Which of 8 crystals of space group R3m has a band gap of 1.72 eV, within 0.08 eV? The band gap is calculated with PBEsol in FLEUR, one candidate at a time. Before these calculations, all structures had been relaxed with PBE.

Each candidate comes with a known mean atomic mass:

```
candidate  mean atomic mass (u)
KNbO3                     36.00
GaSbAs2                   85.33
NaScPBr                   44.71
AlInBiAs                 106.43
KScPBr                    48.73
RbScPBr                   60.33
CsScPBr                   72.19
MgCdS2                    50.21
```

For crystals of space group R3m, earlier results show that the band gap is mostly smaller when the mean atomic mass is higher, so the next candidate is chosen with that in mind.

The first candidate is GaSbAs2, and its band gap comes out as 0.00 eV.

The result is too low. Next is NaScPBr, whose mean atomic mass is lower at 44.71 u, and it gives 2.04 eV.

A straight line through the last two results puts the target at a mean atomic mass of about 51.08 u. Of those left, MgCdS2 comes nearest (50.21 u), and it gives 1.72 eV.

It is therefore the crystal that was sought, and no further candidates need checking.